The question is which biaxial strain in the (001) plane gives W3MoO12 (P4) a band gap of 0.19 eV, with a tolerance of 0.02 eV. PBE calculations in VASP settle it. Only the settings -1.5, -0.75, 0, +0.75 and +1.5 % are available for calculation, and no values in between can be run.

First, 0 %: the run gives 0.44 eV.

Too high, but the direction is not yet clear from a single run. A second run at +1.5 % gives 0.18 eV. That meets the target: at +1.5 %, the result is 0.18 eV, after two runs.